**Finding the share of Ga replaced by In that gives AlGaAsP (R3m) a target lattice parameter b**

We want the share of Ga replaced by In at which AlGaAsP (R3m) has a lattice parameter b of 3.95 Å, give or take 0.01 Å. The runs below use PET-OMAD-S+D3(BJ) in UPET 0.3.1. You can't pick an arbitrary value here. Runs are possible only at 0, 33.3, 66.7 and 100 %.

At 100 % the result is 4.05 Å.

Too high on the first try, and that try was already at one end of the range. So the remaining candidates all lie on one side, and the next run uses 33.3 %, giving 3.95 Å. That is within the tolerance, so the search stops here.